This section looks for one among 9 crystals of three elements with a minimum direct gap of 3.4 eV, within 0.3 eV. Candidates are calculated one at a time with G0W0@PBE in VASP 6.6.1. These calculations start from structures relaxed with PBE.

The candidates and their known values of mean atomic mass are shown below.

```
candidate     structure  mean atomic mass (u)
Rb2SnBr6          Fm-3m                  85.5
TiGeO4            P-4m2                  30.7
SiCO4               I-4                  17.3
Si3GeO8            Cmmm                  23.7
ScBO3              R-3c                  20.8
ScTaO4             P2/c                  48.3
KBH4              F-43m                   9.0
HfPtSn     half-Heusler                 164.1
Al3BN4               Pm                  18.5
```

Earlier work on crystals of three elements gives a rule. A higher mean atomic mass mostly means a smaller minimum direct gap. The search follows this rule.

The first calculation is for ScBO3. Its minimum direct gap is 6.9 eV.

The result is too high. The next candidate is Rb2SnBr6, with a higher mean atomic mass of 85.5 u. It gives 3.3 eV.

The value is close enough to 3.4 eV. This crystal is therefore the answer.